Which of 8 crystals that contain gallium has a band gap of 1.8 eV, within 0.1 eV? We calculate the band gap one candidate at a time with AM05 in Quantum ESPRESSO.

The candidates and their mean nearest-neighbour distances, known from earlier calculations, appear in the table.

<table>
<tr><th>candidate</th><th>structure</th><th>mean nearest-neighbour distance (Å)</th></tr>
<tr><td>Ga4SbAsP2</td><td>P-42m</td><td>2.431</td></tr>
<tr><td>Al2GaP3</td><td>Imm2</td><td>2.367</td></tr>
<tr><td>GaB2P3</td><td>Imm2</td><td>2.028</td></tr>
<tr><td>AlGaIn2O6</td><td>P-6m2</td><td>1.967</td></tr>
<tr><td>GaAlAs2</td><td>P3m1</td><td>2.457</td></tr>
<tr><td>GaP</td><td>wurtzite</td><td>2.354</td></tr>
<tr><td>AlGaIn2Se6</td><td>P-6m2</td><td>2.572</td></tr>
<tr><td>AlGaIn2S6</td><td>P-6m2</td><td>2.434</td></tr>
</table>

The choice follows a trend from earlier results for crystals that contain gallium: where the mean nearest-neighbour distance is larger, the band gap is mostly smaller.

First we calculate AlGaIn2Se6 and obtain 0.0 eV.

To bring the value up, we take AlGaIn2O6, a crystal with a smaller mean nearest-neighbour distance of 1.967 Å. The result is 1.8 eV.

This is the crystal in question, and the search ends after two runs.